The aim was to find which of 8 crystals that contain silicon has an elastic constant C12 of 19.6 GPa, within 4.0 GPa. Candidates were calculated one after another using optB88-vdW in SIESTA.

For each candidate, the volume per atom has been calculated previously. The values are collected below.

| candidate | volume per atom (Å³) |
|---|---|
| SrSi2 (I4/mmm) | 28.6 |
| NbSiC2 (P6_3mc) | 12.6 |
| Mg4SiPbO8 (F-43m) | 11.2 |
| SiO2 (P4_2/mnm) | 8.1 |
| ZnSiN2 (R-3m) | 8.9 |
| CoSi2 (fluorite) | 13.1 |
| Mg4SiSnO8 (F-43m) | 10.8 |
| Mg2Si (antifluorite) | 21.7 |

In earlier results for crystals that contain silicon, crystals whose volume per atom is larger mostly have a lower elastic constant C12. We rely on this trend when selecting candidates.

1. The first calculation, for Mg2Si, gave 26.1 GPa.
2. The value was too high. The next candidate, SrSi2, has a larger volume per atom of 28.6 Å³, and it gave 19.7 GPa.

It is therefore the crystal that was looked for. The search required two runs.